Matching a wanted minimum direct gap among crystals of space group R3m

One by one, 13 crystals of space group R3m can be calculated with PBEsol+D3(BJ) in GPAW. The question is which of them has a minimum direct gap of 0.758 eV, within 0.070 eV.

The table shows the mean nearest-neighbour distance for every candidate, taken from earlier calculations.

| candidate | mean nearest-neighbour distance (Å) |
|---|---|
| GaAlP2 | 2.3519 |
| AlBAs2 | 2.1637 |
| Mg2PCl | 2.4423 |
| In2AsP | 2.5413 |
| MgZnSe2 | 2.4475 |
| MgZnO2 | 1.9573 |
| GaSe | 2.4386 |
| GaInS2 | 2.4191 |
| Zn2SeS | 2.3256 |
| Mg2PBr | 2.4720 |
| GaAlAs2 | 2.4390 |
| GaAlN2 | 1.9036 |
| ZnAlAsSe | 2.4075 |

Among crystals of space group R3m, a larger mean nearest-neighbour distance has mostly gone with a smaller minimum direct gap in earlier results, and the search uses this to pick candidates.

1. The first candidate is GaInS2, with a minimum direct gap of 0.968 eV.
2. The result is too high. Aiming lower, we pick a candidate with a larger mean nearest-neighbour distance, namely Mg2PBr with 2.4720 Å, and obtain 0.375 eV.
3. A straight-line estimate from the last two runs calls for a mean nearest-neighbour distance of around 2.4378 Å. Next comes GaSe, the nearest remaining candidate at 2.4386 Å, which gives 0.805 eV.

That is close enough to the target to end the search, after three runs, with this crystal.